The target is a density of 4.95 g/cm³ for Ga2PN (P3m1), with a tolerance of 0.01 g/cm³. The setting varied is the strain along [0001] under uniaxial stress. Each run uses PET-MAD-S 1.6 in UPET 0.3.1. Calculations could be carried out at -1.2, 0, +1.2 and +2.4 % and at no other settings.

Run one is at 0 %, with a result of 4.91 g/cm³.
The value obtained so far is too low. Since stretching a crystal usually lowers its density, the search moves to −1.2 %. This run gives 4.94 g/cm³.
This value meets the target of 4.95 g/cm³ within the tolerance. The search is complete.